# Selecting from crystals of space group P4_12_12 by band gap

Calculations with HSE06 in VASP 6.6.1 were made, one candidate at a time, to find which of 9 crystals of space group P4_12_12 reached a band gap of 8.856 eV, within 0.100 eV. Before these calculations, the structures had been relaxed using PBEsol.

The following table lists the known mean atomic mass of each candidate.

\begin{tabular}{lr}
\hline
candidate & mean atomic mass (u) \\
\hline
CO2 & 14.67 \\
SnF2 & 52.24 \\
NaFeO2 & 27.71 \\
TeO2 & 53.20 \\
LiInO2 & 38.44 \\
LiGaO2 & 27.17 \\
LiAlO2 & 16.48 \\
TiO2 & 26.62 \\
LiScO2 & 20.97 \\
\hline
\end{tabular}

Earlier results for crystals of space group P4_12_12 showed that those with a higher mean atomic mass mostly had a smaller band gap, and this guided the choice of candidates.

The search began with LiGaO2, which gave 5.075 eV. The value fell short of the target, and LiAlO2, whose mean atomic mass of 16.48 u was lower, was calculated next. It gave 6.526 eV. As the result lay below the target, CO2 was taken next for its lower mean atomic mass of 14.67 u, and it gave 8.898 eV. The search therefore ended with this crystal, which came within the tolerance of the target.